The pressure at which Rb2MnTe2 (Ibam) attains a prescribed density

The density of Rb2MnTe2 (Ibam) is to be brought to 5.307 g/cm³, within 0.060 g/cm³, by choosing the pressure. Calculations use PBEsol in GPAW. Only the settings 0, 2, 4 and 8 GPa are available for calculation.

At 0 GPa, the first run yields 4.171 g/cm³. The search has so far given a value that is too low. We used the fact that pressure raises the density to choose the next setting. That setting is 2 GPa. The result is 4.558 g/cm³. A linear estimate from the last two runs places the target near 5.9 GPa. The run at 4 GPa, the nearest available setting, gives 4.851 g/cm³. A straight line through the last two runs reaches the target at about 7.1 GPa. The nearest available setting is 8 GPa, which gives 5.330 g/cm³. This result matches the target of 5.307 g/cm³ within the tolerance. The search ends here, after four runs.